The question addressed here is which biaxial strain in the (001) plane brings the in-plane stress of WB (I4_1/amd) to 5.88 GPa, to within 1.00 GPa, and it is answered by a series of MACE-MPA-0 calculations with MACE. Only the settings -1.6, -0.8, +0.8 and +1.6 % are admissible in the runs, which means that the search proceeds over these values alone.

The first run, at -1.6 %, gives -10.61 GPa. As the current result is too low and more stretching needs more tensile stress, the search continues on the side this indicates, with -0.8 %. That run gives -5.36 GPa.

A straight line through the last two runs reaches the target at about +0.91 %. The nearest available setting is +0.8 %, and there the calculation gives 5.29 GPa. The result therefore agrees with the target of 5.88 GPa within the tolerance, and no further runs are needed.

All calculations made in the course of this search appear in the table below, in the order in which they were run.

```
strain (%)  in-plane stress (GPa)
-1.6                       -10.61
-0.8                        -5.36
0.8                          5.29
```